Runs in SIESTA 5.4.2 with PBE are used to find the thickness of a film with (100) faces at which the density of states near the Fermi level of FeCo2Ni2 (C2/m) comes to 1.145 states/eV per atom, to within 0.004 states/eV per atom. Crystal structures were relaxed with PBEsol before these calculations. Runs are possible only at 3.5, 7.1, 10.6 and 14.2 Å.

The first run, at 14.2 Å, gives 1.122 states/eV per atom. The first run used the setting at one end of the range, and its value was too low. Only settings on one side remain, so 7.1 Å is next. It gives 1.155 states/eV per atom. The target lies between the results at 7.1 Å and 14.2 Å, so the next run is at 10.6 Å. It gives 1.146 states/eV per atom. That is within the tolerance, so the search ends here.